The task is to find which of 9 point defects in crystals that contain arsenic comes to a change in volume per atom of 2.30 %, allowing 0.10 %. The candidates are calculated with PET-OMAD-S+D3(BJ) in UPET, one at a time. The table below lists the distance to the site's neighbours of each candidate, taken from earlier calculations.

| candidate | crystal structure | defect | mean distance to neighbours (Å) |
|---|---|---|---|
| InAs | zinc blende | Ga-doped, cell of 32 atoms | 2.4564 |
| Al5In2Sb6As | Cm | Pb-doped, cell of 28 atoms | 2.8687 |
| Al3BAs4 | Amm2 | Zn-doped, cell of 32 atoms | 2.4659 |
| Al3Ga2InAs3P3 | Cm | Si-doped, cell of 36 atoms | 2.4048 |
| GaInAs2 | Cm | Zn-doped, cell of 24 atoms | 2.4148 |
| AlGa5As4P2 | Pmm2 | Si-doped, cell of 24 atoms | 2.3182 |
| In2AsP | Pm | Ga-doped, cell of 24 atoms | 2.4219 |
| In7SbAs6 | I-4m2 | 14.3% Sn | 2.7079 |
| Al4AsP3 | R3m | Sn-doped, cell of 32 atoms | 2.5766 |

For point defects in crystals that contain arsenic, previous calculations suggest that a larger distance to the site's neighbours usually goes together with a larger change in volume per atom. The search made use of this trend. Starting with Si-doped Al3Ga2InAs3P3, the change in volume per atom comes out as 0.67 %. The value is too low. The next choice is therefore Zn-doped Al3BAs4, which has a larger distance to the site's neighbours of 2.4659 Å, and its result is 2.28 %. This result is close enough to the target of 2.30 %, so the search ends with this crystal after two runs.